From a set of 12 crystals of three elements, a crystal with a maximum zone-centre phonon frequency without LO shift of 191.80 cm⁻¹, within 30.00 cm⁻¹, is to be found. For this, SevenNet-l3i5 calculations in SevenNet 0.13.0 are carried out on one candidate after another.

Earlier calculations provide the volume per atom for every candidate. These values are given in the following table.

```
candidate         volume per atom (Å³)
SrSiB12 (P4/mmm)                10.339
MgSnO3 (R-3)                    11.741
Al2Co3Cu3 (R-3m)                11.787
FeCuP (P-62m)                   11.886
AuHgGe8 (C222)                  21.012
K5CuSe3 (P-62m)                 35.618
Zr3GeO8 (Amm2)                  11.598
CoNiCu2 (Cm)                    11.256
Zr5TiN6 (P-3m1)                 11.846
HfSi7C8 (P3m1)                  11.166
NbAlO4 (P2/c)                   10.416
AgS3N (R3c)                     19.256
```

For crystals of three elements, the maximum zone-centre phonon frequency without LO shift is mostly lower where the volume per atom is larger, according to earlier results. This relation informs the selection. The first calculation concerns MgSnO3. Its maximum zone-centre phonon frequency without LO shift comes out at 607.29 cm⁻¹. The result lies above the target. Moving to a larger volume per atom, the next candidate is AgS3N (19.256 Å³), which gives 708.88 cm⁻¹. The result for AgS3N moved away from the target, contrary to the rule of thumb, which shows that the volume per atom is not the only factor. The search continues. Since the value exceeds the target, the next candidate should have a larger volume per atom. The calculation for K5CuSe3, whose volume per atom is 35.618 Å³, gives 179.15 cm⁻¹. The crystal thus meets the target of 191.80 cm⁻¹, and the search concludes.